**Solving for thickness of a hydrogen-capped film with (111) faces: the ionisation energy of C (diamond)**

For C (diamond), we search for the thickness of a hydrogen-capped film with (111) faces at which the ionisation energy equals 4.129 eV within 0.040 eV. All runs use HSE06@PBE in GPAW. A relaxation with r2SCAN provides the crystal structures used here. Only 4.1, 10.3, 16.5 and 22.6 Å are available as settings for the runs.

The first run, at 4.1 Å, gives 4.682 eV. The run at the extreme setting returns a value above the target. This leaves settings on one side only, and the next candidate there is 10.3 Å. It yields 4.115 eV. The search ends at 10.3 Å, where the value of 4.115 eV meets the target, after two runs.